Which biaxial strain in the (001) plane gives ZrHfNb2O8 (Pmm2) a mean nearest-neighbour distance of 2.0747 Å, within 0.0009 Å? Runs with MACE-MPA-0 in MACE settle this. Only 0, +0.75, +1.5 and +2.25 % may be used as settings for the runs.

A first calculation at 0 % yields 2.0570 Å. The current result is too low. Given that stretching a crystal usually moves its atoms apart, +0.75 % is the sensible next choice, and it yields 2.0631 Å. Linearly, the target would lie at about +2.18 %. The closest setting available is +2.25 %. It gives 2.0753 Å. This falls within the tolerance, which ends the search.